We search for the pressure that brings the density of CsV3Sb5 (P6/mmm) to 7.5 g/cm³ within 0.1 g/cm³, using PBE+D3(BJ) in the unnamed plane-wave code. Runs are available at -2, -1, 0, 0.3, 0.7, 1.5, 3, 5, 7.5 and 10 GPa and at no other setting.

The search begins at -2 GPa, which gives 5.6 g/cm³. It is known that pressure raises the density. As the present result is too low, the search continues with 0 GPa and finds 6.3 g/cm³. The linear estimate from the last two runs points to about 3.43 GPa, so we run at 3 GPa, the closest available setting. It yields 6.9 g/cm³. From the last two runs, a linear estimate puts the target at about 6.00 GPa. The run at 5 GPa, the nearest available setting, returns 7.2 g/cm³. Drawing a straight line through the last two results places the target near 7.00 GPa. We take 7.5 GPa, the nearest setting we can use, and obtain 7.5 g/cm³. That meets the target of 7.5 g/cm³ within the tolerance, and the search stops after five runs.